The question here is which of 13 crystals of four elements has an effective hole mass of 0.76 mₑ, within 0.05 mₑ, where the effective hole mass is calculated with PBEsol in Quantum ESPRESSO 7.5 one candidate at a time.

We start from the minimum direct gap of each candidate, which earlier calculations provide, as shown in the following table.

```
candidate	structure	minimum direct gap (eV)
AlBSbP	P3m1	1.1
Al2Ga5InN8	I-4m2	1.7
Sr2ZrTiO6	Amm2	3.1
ZrAl2PbO6	I-42m	2.9
AlGa2AsP2	I-4m2	1.4
HfCd4SiO8	P2/m	1.2
AlGa4As3P2	R3m	0.9
HfTiN2O	Cm	1.7
Li12WMoN8	P-4m2	2.9
Zn2BeSe2S	Imm2	2.0
Li2TiSiO5	P4/nmm	3.7
CaZr2PbO6	Amm2	3.3
MgAlGaO4	R3m	3.0
```

Among crystals of four elements, a larger minimum direct gap has mostly gone together with a larger effective hole mass in earlier results. We use this to choose the next candidate.

1. A first calculation for Li2TiSiO5 gives an effective hole mass of 1.50 mₑ.
2. Because the result is too high, we choose ZrAl2PbO6 next, whose minimum direct gap of 2.9 eV is smaller. Its value is 0.74 mₑ.

With this result the search is complete, as this crystal is the one we set out to find.